# Locating a crystal of a given minimum direct gap among crystals that contain silicon

Among 14 crystals that contain silicon, we look for a minimum direct gap of 2.810 eV, within 0.100 eV, and run PBE in VASP on one candidate at a time. The table below lists the mean nearest-neighbour distance of every candidate from earlier calculations.

\begin{tabular}{lr}
\hline
candidate & mean nearest-neighbour distance (Å) \\
\hline
ZnHgSiSe4 (I-4) & 2.393 \\
WSiSnO6 (R3) & 1.857 \\
TaInSi2O8 (I-4m2) & 1.722 \\
K2MgSiO4 (F-43m) & 2.106 \\
In2Cd3SiO8 (Cm) & 2.019 \\
Si3SnO8 (P2/m) & 1.828 \\
Si3SnS8 (C2) & 2.169 \\
LaTaSi2O8 (I-4) & 1.758 \\
Na2MgSi2O6 (R-3) & 1.783 \\
ZrSi3O8 (P2/m) & 1.835 \\
HfSi2SnO8 (Pmmm) & 1.899 \\
Y2Si3P4O3 (P-42\_1m) & 2.016 \\
Si3P4 (P6\_3) & 2.253 \\
MgSiSb2 (Pna2\_1) & 2.657 \\
\hline
\end{tabular}

Earlier results for crystals that contain silicon show that those with a larger mean nearest-neighbour distance mostly have a smaller minimum direct gap. This guides the choice of candidates.

We begin with LaTaSi2O8, which gives 3.162 eV.

Since the value lies above the target, we choose a larger mean nearest-neighbour distance and calculate WSiSnO6 (1.857 Å), which gives 1.754 eV.

From a linear estimate, the target lies at a mean nearest-neighbour distance of about 1.783 Å. Among the candidates left, Na2MgSi2O6 is closest with 1.783 Å, giving 3.633 eV.

A linear estimate from the last two results suggests a mean nearest-neighbour distance of about 1.815 Å. Among those left, Si3SnO8 is closest with 1.828 Å. Its result is 2.717 eV.

It is the crystal the search is after, so no further candidate is checked.